We want a density of 10.109 g/cm³ for Mo (bcc), within 0.020 g/cm³. The setting to change is the pressure. All runs are spline MEAM calculations in LAMMPS 22 Jul 2025. Only a fixed set of settings can be used. These are 0, 2, 4, 6 and 8 GPa.

Our first calculation is at 0 GPa. It yields 10.028 g/cm³. The last run gives a value that is too low. The next setting follows from the fact that pressure raises the density. It is 4 GPa, and it gives 10.190 g/cm³. We draw a straight line through the last two results. It meets the target near 2.0 GPa. We run at 2 GPa, the closest setting, and get 10.111 g/cm³. This is close enough to 10.109 g/cm³. The search ends after three runs.